I go through 10 crystals with the fluorite structure one by one, calculating the phonon-limited resistivity at 300 K with r2SCAN in the unnamed plane-wave code, until one is within 0.50 μΩ cm of 14.92 μΩ cm. For each candidate the Fermi velocity is already known from earlier calculations, as follows.

```
candidate	mean Fermi velocity (×10⁵ m/s)
LaH2	5.33
VH2	3.54
ScH2	5.92
NiSi2	6.62
IrSn2	8.07
MoH2	5.90
ZnIn2	13.50
CoSi2	7.89
LuH2	7.69
NbH2	5.66
```

I go by a trend from earlier results for crystals with the fluorite structure: the ones with a higher Fermi velocity mostly have a lower phonon-limited resistivity at 300 K.

1. First candidate: MoH2. Its phonon-limited resistivity at 300 K comes out as 21.59 μΩ cm.
2. Above target, so I go to IrSn2, with a higher Fermi velocity of 8.07 ×10⁵ m/s, and get 14.99 μΩ cm.

It matches 14.92 μΩ cm within the tolerance, so this is the crystal I wanted.